### Control of the mean nearest-neighbour distance of ZrRu (CsCl type) by share of Zr replaced by Sc

PBEsol calculations with Quantum ESPRESSO locate the share of Zr replaced by Sc giving ZrRu (CsCl type) a mean nearest-neighbour distance of 2.7982 Å (tolerance 0.0030 Å). The accessible settings are restricted to 0, 25, 50, 75 and 100 %.

The run at 50 % returns 2.7683 Å. Too low, but the trend is not yet known. A second run at 75 % yields 2.7535 Å. Reversing direction to 25 % yields 2.7847 Å. The linear estimate is about 3 %. Its nearest available setting, 0 %, returns 2.7973 Å. This is within tolerance of the target, and no further runs are needed.